Target for this search: an elastic constant C11 of 361.9 GPa, within 10.0 GPa, among 10 crystals that contain indium. The candidates are calculated one by one with r2SCAN in the unnamed plane-wave code. Earlier calculations provide the mean nearest-neighbour distance for every candidate, as given in the following table.

```
candidate   structure  mean nearest-neighbour distance (Å)
Sc2InN3        I4/mmm                               2.2301
Ga2InN3        P6_3mc                               1.9706
Al2InN3         P-3m1                               2.0962
In2CuAsSe2      I-4m2                               2.5298
InCuAg2         I-4m2                               2.8625
Ti2InGe      P6_3/mmc                               2.6218
Sc2InN3         P-3m1                               2.2602
In2Pt          I4/mcm                               2.8293
InAgSe2         P-4m2                               2.6250
LaScIn2O6       P-6m2                               2.1700
```

For crystals that contain indium, previous results indicate that the elastic constant C11 is mostly lower when the mean nearest-neighbour distance is larger. This is used to order the candidates.

The first calculation, for Al2InN3, yielded 484.5 GPa.

As the value is too high, the search moved to a larger mean nearest-neighbour distance, choosing Sc2InN3 (P-3m1) (2.2602 Å). The calculation gave 412.1 GPa.

The value lies above the target. The next calculation was for In2CuAsSe2, which has a larger mean nearest-neighbour distance (2.5298 Å), and the result was 101.4 GPa.

The search ends here without a match. On the results so far and the rule that guided the search, the wanted crystal should have a mean nearest-neighbour distance between 2.2602 Å and 2.5298 Å, yet none of the untried candidates falls in that range. The closest result was that of Sc2InN3 (P-3m1), at 412.1 GPa.